### Matching a target longitudinal speed of sound within crystals of three elements

Task: among 11 crystals of three elements, find one with a longitudinal speed of sound of 4.6 km/s, within 0.1 km/s. I compute one candidate at a time, using MACE-MPA-0 in MACE. The mean nearest-neighbour distance of every candidate is already known from earlier calculations. I list them here.

| candidate | structure | mean nearest-neighbour distance (Å) |
|---|---|---|
| CoCu2Ag | Cmmm | 2.65 |
| Cr2Pd3Pt3 | Fmmm | 2.77 |
| Zr2VN3 | P-3m1 | 2.21 |
| In7Sb3P4 | R3m | 2.65 |
| CaIn2C2 | P2/m | 2.29 |
| CoNi3Cu4 | R3m | 2.50 |
| Mn3InC | Pm-3m | 2.16 |
| Ti2AlB | P6_3/mmc | 2.36 |
| NiCuIr2 | I4/mmm | 2.62 |
| Ti3Nb2N5 | R-3m | 2.13 |
| SiCO4 | C222_1 | 1.43 |

Earlier results for crystals of three elements show that those with a larger mean nearest-neighbour distance mostly have a lower longitudinal speed of sound. I use this to choose candidates.

I start with CoNi3Cu4. Its longitudinal speed of sound comes out at 5.4 km/s. That is above the target. Next is CoCu2Ag, with a larger mean nearest-neighbour distance of 2.65 Å. Result: 4.6 km/s. That matches 4.6 km/s, so the search ends here.